The aim is to find the thickness of a film with (001) faces at which CoIr (C2/m) attains a net spin moment per atom of 0.789 μB, to within 0.020 μB. Calculations with RPBE in SIESTA 5.4.2 provide the answer. Before these calculations, the crystal structures had been relaxed with PBEsol. Only the settings 4.3, 8.6, 12.9 and 17.3 Å enter the calculations, so the answer must come from among them.

We begin at 17.3 Å and obtain 0.757 μB.

Because the opening run already sits at the end of the range and falls short of the target, the search can only continue in one direction. The next run uses 12.9 Å and yields 0.798 μB. The value now falls within the tolerance, which ends the search after two runs.